Screening films that contain gallium for a target ionisation energy

This search covers 11 films that contain gallium. The aim is an ionisation energy of 5.3 eV, with a tolerance of 0.1 eV, and the ionisation energy is computed with LDA in CP2K 2026.2 for one candidate at a time. Before these calculations, the structures had already been relaxed with PBE. The table below lists the band gap of each candidate, taken from earlier calculations.

| candidate | crystal structure | film | band gap (eV) |
|---|---|---|---|
| Al2Ga3As5(100) | Imm2 | 4.1 Å | 1.7 |
| Al2Ga4Sb4AsP(010) | – | 9 Å, P at the surface | 0.6 |
| Ga2O3(100) | C2/m | 6.1 Å | 1.9 |
| Ga5As3P2(11-20) | R3m | 6.0 Å | 0.4 |
| Al2Ga3Sb3As2(11-20) | R3m | 6.4 Å | 0.2 |
| GaN(10-10) | wurtzite | 8.4 Å | 1.5 |
| ScGaO3(11-20) | R-3 | 5.2 Å | 2.7 |
| GaAlN2(11-20) | R-3m | 8.9 Å | 0.4 |
| Al2Ga2PN3(11-20) | P3m1 | 6.6 Å | 1.2 |
| Sc3GaN4(100) | I4/mmm | 11.2 Å | 0.8 |
| AlGaInBSb4(010) | Cm | 8.5 Å | 0.8 |

We let earlier results guide the search. For films that contain gallium, those with a larger band gap have mostly shown a higher ionisation energy.

The search begins with GaN(10-10), with an ionisation energy of 6.0 eV.

Since the value is too high, we picked Sc3GaN4(100), which has a smaller band gap of 0.8 eV. The result is 4.3 eV.

From a linear estimate through the last two points, the target corresponds to a band gap near 1.2 eV. The closest candidate left is Al2Ga2PN3(11-20), at 1.2 eV, which yields 5.3 eV.

This crystal is the one we were looking for, so the search stops here.